This section determines the biaxial strain in the (001) plane at which the volume per atom of NaMgAs (P4/nmm) reaches 23.3 Å³, within 0.1 Å³. The question is answered by calculations with PBEsol in VASP 6.6.1. Only the settings -2, -1, 0, +1 and +2 % are accessible to calculation.

The search begins at 0 %, where the result is 22.7 Å³. It is known that stretching a crystal usually gives it more volume. As the value at this stage is too low, the search proceeds to +1 %, which gives 23.0 Å³. The last two runs, joined by a straight line, indicate the target at roughly +2.0 %. The closest setting that can be used is +2 %, where the result is 23.3 Å³. This value lies within the tolerance, and the search concludes.